The 8 crystals of space group R-3m considered here are calculated one at a time with LDA (VWN) in FLEUR, until one gives a minimum direct gap of 2.3 eV within 0.1 eV. Structural relaxation had been carried out earlier with r2SCAN.

The following table gives the known mean atomic mass of every candidate.

| candidate | mean atomic mass (u) |
|---|---|
| Y6ScInN8 | 50.33 |
| HfGe5N8 | 46.69 |
| AgBiO2 | 87.21 |
| Pb2SeS | 131.36 |
| LaZnPO | 62.82 |
| LaCdPO | 74.57 |
| LiAgCl2 | 46.43 |
| MgZnO2 | 30.42 |

Within crystals of space group R-3m, earlier work shows that a smaller minimum direct gap is mostly found together with a higher mean atomic mass, and candidates are chosen accordingly. For Y6ScInN8, the first candidate, the minimum direct gap comes out at 0.8 eV. The result falls short of the target. The next candidate is therefore MgZnO2, whose mean atomic mass is lower at 30.42 u, and it yields 3.0 eV. From the last two results, a linear estimate suggests a mean atomic mass of about 36.76 u. The remaining candidate nearest to this is LiAgCl2 (46.43 u), giving 2.7 eV. With the result above the target, HfGe5N8 follows, having a mean atomic mass of 46.69 u, which is higher. Its result is 0.9 eV. Outcome: no match found. The results gathered, taken together with the rule that steered the search, place the mean atomic mass of the wanted crystal between 46.43 u and 46.69 u. No remaining candidate has a mean atomic mass in that interval. Closest result: LiAgCl2, with 2.7 eV.